### Determination of the thickness of a film with (11-20) faces that sets the electron affinity of ZnCdO2 (P3m1)

Target: an electron affinity of 4.19 eV for ZnCdO2 (P3m1), within 0.02 eV. Parameter: thickness of a film with (11-20) faces. Method: HSE03 in the unnamed code. Structures were taken from a prior relaxation with PBEsol. Only the settings 5.1, 6.8, 8.4 and 10.1 Å can be run.

The first run, at 10.1 Å, gives 4.62 eV. Starting from an end setting gave a result that is too high. The search therefore proceeds in the one direction left open, to 6.8 Å, where the result is 4.47 eV.

The target has not yet been reached in this direction, and 5.1 Å is tried next. The result is 4.19 eV. The deviation from the target is within the tolerance, which ends the search.